The question is at which strain along [001] under uniaxial stress the band gap of Zn4SeS3 (Pm) reaches 3.31 eV, within 0.01 eV. Calculations with mBJ in VASP 6.6.1 are used to answer it. All calculations start from geometries relaxed with r2SCAN. It should be recorded that runs were possible at -0.75, 0, +0.75 and +1.5 % and at no other settings.

Starting at 0 %, the calculation yielded 3.35 eV. The value exceeds the target, and one run alone does not indicate the direction. A second run at +0.75 % gave 3.31 eV. The result agrees with the target of 3.31 eV within the tolerance, so no further runs are needed. The search took two runs.